At what pressure does LaC2 (I4/mmm) reach a change in volume per atom of −5.811 %, to within 0.300 %? To find out, we run SevenNet-0 calculations in SevenNet at several settings. Calculations are possible at 2, 4, 6 and 8 GPa, and at no other settings.

The first run, at 4 GPa, gives −4.033 %.

We are above the target, but one run does not give us a slope. At 8 GPa, the next run gives −7.424 %.

Drawing a straight line through the last two points puts the target near 6.1 GPa. We run at 6 GPa, the closest setting we can use, and get −5.795 %.

The result falls within the tolerance, which completes the search.